**Tuning the in-plane stress of Zn8SeS7 (P3m1) by biaxial strain in the (0001) plane**

We search for the biaxial strain in the (0001) plane that brings the in-plane stress of Zn8SeS7 (P3m1) to 2.126 GPa, with a tolerance of 0.200 GPa. Each run uses PBE in GPAW 26.7.0. The choice of settings is limited to -1.5, -0.75, +0.75 and +1.5 %.

Starting at -0.75 % gives -1.097 GPa. It is known that more stretching needs more tensile stress. The value so far is too low, so the next run uses +0.75 %, with a result of 1.049 GPa. The linear estimate from the last two runs is about +1.50 %. We use the closest setting, +1.5 %, and get 2.046 GPa. The value is close enough to the target, so the search ends after three runs.

The following table summarizes every run in the order in which it was performed.

| strain (%) | in-plane stress (GPa) |
|---|---|
| -0.75 | -1.097 |
| 0.75 | 1.049 |
| 1.5 | 2.046 |